## Reaching a target lattice parameter c for Co3IrSi3Ge (R3) by adjusting the pressure

Our task concerns Co3IrSi3Ge (R3). We look for the pressure at which its lattice parameter c is 7.973 Å, within 0.004 Å. The calculations use PBE and run in VASP 6.6.1. Only the following settings can be chosen for a run: 0, 2.5, 5 and 7.5 GPa.

We begin at 7.5 GPa. The first run gives 7.921 Å. The current value is too low. Here the physics helps, since pressure usually shortens the lattice parameters. The next setting is therefore 5 GPa. It gives 7.945 Å. A straight line through the two latest points crosses the target at roughly 2.1 GPa. So we go to 2.5 GPa, the nearest setting. This gives 7.971 Å. This is within the tolerance. So the search stops here.